**Screening crystals of space group Pmm2 for a given volume per atom**

I went looking among 11 crystals of space group Pmm2 for one with a volume per atom of 14.4 Å³ (tolerance 0.8 Å³), running VASP 6.6.1 with PBE on one candidate after another. For guidance I used the known mean atomic mass of each candidate, given in this table.

| candidate | mean atomic mass (u) |
|---|---|
| Hf2Ti3Nb3Si8 | 63 |
| Ba2SnPbAs2I2 | 126 |
| Ge2Sn2TeSeS2 | 82 |
| K2TaNbS6 | 54 |
| AuSn2AsO6 | 61 |
| KTi2BiO6 | 44 |
| Ba2ZrTiS6 | 61 |
| ZrTiNb2Si4 | 55 |
| AlBSbAs | 59 |
| Na2TaNbO6 | 42 |
| Mg2Cd2Te3Se | 92 |

I chose with one rule in mind: for crystals of space group Pmm2, earlier results show the mean atomic mass and the volume per atom mostly rise together, so a higher mean atomic mass points to a larger volume per atom. I began with Na2TaNbO6 and found a volume per atom of 12.7 Å³. Too low. Next I took KTi2BiO6, whose mean atomic mass is higher (44 u), and got 14.0 Å³. That makes this the crystal I was after, matching 14.4 Å³ closely enough.